For 10 crystals that contain zinc, the question is which one reaches a band gap of 3.7 eV within 0.1 eV. One candidate after another is calculated with PBE, using GPAW. Values of the formation energy, taken from earlier calculations, are shown for every candidate in the table.

| candidate | structure | formation energy (eV/atom) |
|---|---|---|
| Mg3ZnSeS3 | Amm2 | -1.240 |
| HfTa2ZnO8 | P2 | -2.746 |
| TiZnO3 | C2/m | -2.320 |
| MgZnSnO4 | Imma | -1.819 |
| ZnBe2Al2Cu | Pm | 0.141 |
| MgHfZn4 | F-43m | -0.073 |
| MgZn5Hg2Te8 | P3m1 | -0.426 |
| ZnGa2Se4 | I-4 | -0.651 |
| Zn6SeS5 | P3m1 | -0.797 |
| ZnCdO2 | P-4m2 | -1.180 |

Earlier results for crystals that contain zinc show that those with a higher formation energy mostly have a smaller band gap, and this guides the choice.

As a starting point, Mg3ZnSeS3 is calculated, giving a band gap of 2.4 eV.

This is too low, so a crystal with a lower formation energy comes next: TiZnO3, whose formation energy is -2.320 eV/atom. It gives 2.0 eV.

Contrary to the rule of thumb, TiZnO3 gives a value further from the target, which shows that the formation energy is not the only factor. Further candidates are calculated. Because the last result is too low, HfTa2ZnO8 is chosen next for its lower formation energy, -2.746 eV/atom. It yields 3.7 eV.

That crystal meets the target of 3.7 eV, and the search stops here.